Searching crystals that contain lithium for a crystal of given effective hole mass

Which of 10 crystals that contain lithium has an effective hole mass of 0.976 mₑ, within 0.030 mₑ? The effective hole mass is computed one candidate at a time with PBE in GPAW 26.7.0. Previous calculations provide the band gap for each candidate, listed below.

```
candidate           band gap (eV)
Ba2NaLiAs2 (P-62m)          0.685
NaLiH2S2 (Pccm)             3.372
Li3SI (R3)                  3.552
LiBr (rock salt)            4.901
Na3Li3P2 (P3m1)             1.101
LiHS (Pmc2_1)               3.584
NaLiTe (P4/nmm)             2.258
BaLi2SnSe4 (I-42m)          1.613
Li3As (P6_3/mmc)            0.653
LiCl (rock salt)            6.280
```

Earlier results for crystals that contain lithium show that a larger band gap mostly goes with a larger effective hole mass, which guides the choice here. Ba2NaLiAs2 goes first and gives an effective hole mass of 0.261 mₑ. As the value fell short of the target, LiHS, whose band gap is larger at 3.584 eV, was calculated next and gave 0.984 mₑ. That is the one, so no further candidates need to be checked.